Search of crystals that contain magnesium for a crystal of given band gap

This brief looks among 9 crystals that contain magnesium for one with a band gap of 6.257 eV, with a tolerance of 0.100 eV. Runs use LDA in GPAW 26.7.0, one candidate at a time. I used structures that had already been relaxed with PBEsol. Known values of the mean atomic mass for the candidates:

```
candidate	mean atomic mass (u)
Mg4HgSe4S (R3m)	64.58
Mg4CI4 (I4/mmm)	68.54
MgAl4HgO8 (F-43m)	32.92
MgSn2Br6 (P-31m)	82.35
BaMgAg2P2O8 (P-3m1)	40.52
MgAuF3 (cubic perovskite)	55.65
MgF2 (P3_121)	20.77
MgZn2CdO4 (Amm2)	41.43
MgCu2SeS2 (I-4m2)	49.08
```

Among crystals that contain magnesium, a higher mean atomic mass has mostly gone with a smaller band gap in earlier results. This guides which candidate I try next.

My first run is for BaMgAg2P2O8. The band gap is 2.030 eV.

That is too low, so I turn to a crystal with a lower mean atomic mass: MgF2, at 20.77 u. It gives 6.224 eV.

This is the crystal I was looking for, so the search ends here.